The question is at which pressure the lattice parameter a of ScCu2 (I4/mmm) reaches 3.23 Å, within 0.01 Å. I answered it with calculations using PBEsol in VASP. As for the grid, it covers 0, 2.5, 5 and 10 GPa and nothing in between, since no other settings could be run.

At 0 GPa, the first calculation comes out at 3.25 Å. Here the physics helps: pressure usually shortens the lattice parameters. With the current value too high, the search moves to 2.5 GPa, giving 3.23 Å. That is within tolerance of the target, so the search stops here.